### Screening crystals of space group I-4m2 for a given Debye temperature

Using UPET with PET-MAD-S 1.6+D3(BJ), we calculate the Debye temperature of 11 crystals of space group I-4m2 one at a time until one comes within 20.0 K of 1006.3 K.

Earlier calculations give the volume per atom of each candidate, as listed below.

| candidate | volume per atom (Å³) |
|---|---|
| ZnCd4Te4Se | 31.895 |
| AlGa3In4Sb8 | 31.428 |
| In5SbAs4 | 29.184 |
| Y2ScInN4 | 13.254 |
| Al5As3P2 | 21.616 |
| Lu2ScInN4 | 12.431 |
| MgScSe2I | 29.004 |
| GaIn2As2N | 21.486 |
| Si4GeC5 | 10.546 |
| Ga3In2N5 | 12.831 |
| Cd3Hg2SeS4 | 25.952 |

Among crystals of space group I-4m2, earlier results indicate that the volume per atom and the Debye temperature tend to move in opposite directions. This is used to guide the choice.

We begin with Ga3In2N5, whose Debye temperature comes out as 502.3 K. The last result is too low, which points to a crystal with a smaller volume per atom. For Si4GeC5, with 10.546 Å³, we get 1001.0 K. This is the crystal we were looking for, so the search stops here.